Among 10 crystals that contain bismuth, which one reaches a longitudinal speed of sound of 2.9 km/s, to within 0.1 km/s? Candidates are calculated one by one with PET-OMat-S in UPET.

Each candidate's mean atomic mass is already available and appears in the table below.

| candidate | mean atomic mass (u) |
|---|---|
| NbInBi (Cc) | 139 |
| Y2Pt2BiSb (R3m) | 150 |
| K2BiSbTe4 (C2/m) | 115 |
| TiAl2BiO6 (R3) | 41 |
| CrMoBi4 (P2) | 164 |
| Fe12SnPbBi2 (P-6m2) | 88 |
| LuV2BiO8 (I-4) | 51 |
| La4BiSb3 (Pm-3m) | 141 |
| K3VBi2O9 (P4/mmm) | 49 |
| Pd4PtRuBi6 (R-3) | 165 |

The choice is guided by earlier results for crystals that contain bismuth. In these, crystals with a higher mean atomic mass mostly have a lower longitudinal speed of sound.

1. The first candidate is TiAl2BiO6, and its longitudinal speed of sound comes out as 6.5 km/s.
2. Above target. The next choice is CrMoBi4, with a higher mean atomic mass of 164 u, giving 2.9 km/s.

So this is the crystal that fits the target of 2.9 km/s. The search ends after two runs.